## A target elastic constant C44 among crystals of space group P6/mmm

We have 8 crystals of space group P6/mmm and want one with an elastic constant C44 of 28.84 GPa, give or take 2.00 GPa. The elastic constant C44 is obtained from MACE-MPA-0 calculations in MACE 0.3.16, for one candidate after another. Earlier calculations give the following values of formation energy for the candidates.

```json
[
  {"candidate": "ScCo5", "formation energy (eV/atom)": -0.11},
  {"candidate": "GaCo3Ge2", "formation energy (eV/atom)": -0.27},
  {"candidate": "ThAl2", "formation energy (eV/atom)": -0.45},
  {"candidate": "TiCu2", "formation energy (eV/atom)": -0.11},
  {"candidate": "BaLi9Co2", "formation energy (eV/atom)": 0.25},
  {"candidate": "GaRh3Ge2", "formation energy (eV/atom)": -0.45},
  {"candidate": "CeYIr6B4", "formation energy (eV/atom)": -0.68},
  {"candidate": "GaIr3Ge2", "formation energy (eV/atom)": -0.20}
]
```

Earlier results for crystals of space group P6/mmm show that those with a higher formation energy mostly have a lower elastic constant C44. This guides the choice of the next candidate.

1. We calculate CeYIr6B4 first and obtain 125.10 GPa.
2. That is too high, so next we take a crystal with a higher formation energy: BaLi9Co2, whose formation energy is 0.25 eV/atom. It gives 8.16 GPa.
3. Since this falls short, we choose a candidate with a lower formation energy, namely TiCu2 (−0.11 eV/atom). Its result is 28.73 GPa.

Since the result lies within the tolerance, this is the crystal sought and no further candidates need checking.